## Searching among crystals of space group Fm-3m for a chosen electronic permittivity

There are 9 crystals of space group Fm-3m to choose from, and the target is an electronic permittivity of 4.0, within 0.1. Each candidate gets its own r2SCAN calculation in the unnamed plane-wave code.

The table below lists the minimum direct gap of each candidate, taken from earlier calculations.

| candidate | minimum direct gap (eV) |
|---|---|
| Cs2SiF6 | 8.1 |
| K2SiF6 | 8.6 |
| Ca2SiGeO6 | 3.0 |
| Ba2ZnMoO6 | 2.7 |
| Cs2ZrCl6 | 4.1 |
| Cs3AlF6 | 7.4 |
| Sr2NbGaO6 | 3.8 |
| Ba2TiSnO6 | 3.5 |
| Sr2LaNbO6 | 3.6 |

A useful pattern holds for crystals of space group Fm-3m in earlier results: a larger minimum direct gap mostly comes with a lower electronic permittivity.

First up is Cs2SiF6, with a result of 2.0. To bring the value up, a crystal with a smaller minimum direct gap is chosen: Sr2NbGaO6, at 3.8 eV. It gives 4.4. A straight line through the last two results puts the target at a minimum direct gap of about 4.5 eV. Of the candidates left, Cs2ZrCl6 comes nearest (4.1 eV), and it gives 2.8. After three runs, the search ends without a match. Judging by the results so far and the rule that steered the search, the crystal being sought should have a minimum direct gap between 3.8 eV and 4.1 eV, yet none of the untried candidates falls in that range. The nearest result came from Sr2NbGaO6, at 4.4.